# InP (zinc blende): adjusting the biaxial strain in the (001) plane to reach a set volume per atom

For InP (zinc blende), we look for the biaxial strain in the (001) plane at which the volume per atom comes to 26.350 Å³, allowing a deviation of 0.020 Å³. Each run uses PBE in Quantum ESPRESSO. Calculations are available only at the following settings: -0.5, 0, +0.5 and +1 %.

The first run, at 0 %, gives 26.477 Å³. The value so far is too high. Because stretching a crystal usually gives it more volume, the next setting should lie on the side this indicates, so we try -0.5 %. It gives 26.351 Å³. We have reached the target of 26.350 Å³ within the tolerance, so we stop.